Identification of a crystal with a specified volume per atom among crystals that contain yttrium

Among 10 crystals that contain yttrium, a crystal with a volume per atom of 13.282 Å³ ± 0.300 Å³ is sought. Candidates are calculated one after another using SevenNet 0.13.0 at the SevenNet-l3i5 level.

The table below lists the candidates together with their mean atomic mass, which is available beforehand.

| candidate | structure | mean atomic mass (u) |
|---|---|---|
| YSc2GaN4 | I4/mmm | 38.1 |
| Y6ZnAg | P-6m2 | 88.3 |
| YSc4InN6 | C2 | 39.0 |
| YAlS3 | R-3c | 42.4 |
| Lu2YBiO6 | P4/mmm | 74.4 |
| YVO4 | I4_1/a | 34.0 |
| YScAlN3 | Imm2 | 33.8 |
| Y5ScTa2O14 | C2/m | 48.9 |
| Y2ScNbO7 | Cm | 38.9 |
| Y2AlIn2N5 | Imm2 | 50.4 |

Among crystals that contain yttrium, a higher mean atomic mass has mostly been found together with a larger volume per atom in earlier results, and the search is guided accordingly. A first calculation for Lu2YBiO6 gave a volume per atom of 14.854 Å³. Since the value was above the target, Y2AlIn2N5 was tried next, with a lower mean atomic mass of 50.4 u. The result was 12.989 Å³. This crystal reproduces 13.282 Å³ within the tolerance and is therefore the one that was looked for.